Biaxial strain in the (010) plane that gives CuAg11Sn4 (Fmm2) the wanted in-plane stress

For CuAg11Sn4 (Fmm2), the in-plane stress depends on the biaxial strain in the (010) plane. This search finds the biaxial strain in the (010) plane that gives an in-plane stress of -2.9 GPa, within 0.3 GPa. The calculations are done with PBE in the unnamed code. Calculations are restricted to the settings -3, -1.5, +1.5 and +3 %.

The first run is at +3 %. It gives 3.2 GPa. The value so far is too high. Since more stretching needs more tensile stress, the next setting is taken from the side this points to. That setting is +1.5 %. It gives 1.7 GPa. The last two results define a straight line. This line meets the target at about -3.1 %. The next run uses the nearest setting, -3 %, and gives -3.0 GPa. The result matches the target of -2.9 GPa within the tolerance. No further runs are needed.